A screen of crystals that contain tin for a desired Young's modulus

The question addressed here is which of 14 crystals that contain tin has a Young's modulus of 361.28 GPa, within 6.00 GPa. The Young's modulus is calculated with PET-OMAD-S in UPET for one candidate at a time.

The table below gives the volume per atom of the candidates, taken from earlier calculations.

| candidate | structure | volume per atom (Å³) |
|---|---|---|
| PdPtSnBi | P-6m2 | 21.10 |
| InAu2Sn | P-3m1 | 22.12 |
| TiSnN2 | Ima2 | 14.76 |
| ZnSnP2 | I-42d | 22.28 |
| Ge5Sn | I-4m2 | 24.67 |
| Si4GeSn3 | Pm | 25.34 |
| CaSc2Sn2 | P4mm | 33.64 |
| CaGe2Sn | P4/mmm | 21.58 |
| Sn4TeSeS6 | R3m | 24.40 |
| Sn4SbAs3 | Pm-3m | 24.57 |
| In3Au2Sn | R3m | 23.63 |
| Si2GeSnO8 | Cmmm | 9.27 |
| HgSn2Pb3Te6 | C2/m | 31.49 |
| Hf4Ni4GeSn3 | P-43m | 17.84 |

For crystals that contain tin, earlier results indicate that a larger volume per atom mostly comes with a lower Young's modulus. This relation is used to direct the search.

1. The first crystal calculated is Hf4Ni4GeSn3, which gives 181.63 GPa.
2. Because the value is below the target, Si2GeSnO8 is tried next, since its volume per atom of 9.27 Å³ is smaller. It returns 359.09 GPa.

With this result, the crystal in question is identified as the one that was sought, after two runs in total.